The aim is to find the biaxial strain in the (0001) plane at which ZrVSe2S2 (P-3m1) has a density of 4.932 g/cm³, to within 0.020 g/cm³. Calculations were carried out with PBE+D3(BJ) in VASP 6.6.1. The available settings are limited to -1.5, 0, +1.5 and +3 %.

Starting at 0 %, the calculation returns 5.040 g/cm³. The result up to this point is too high. Given that stretching a crystal usually lowers its density, the setting +3 % is taken next, and it gives 4.830 g/cm³. From a linear estimate based on the last two runs, about +1.5 % is expected to give the target. The calculation is therefore run at +1.5 % and returns 4.928 g/cm³. The tolerance is satisfied with this run, which concludes the search after three runs.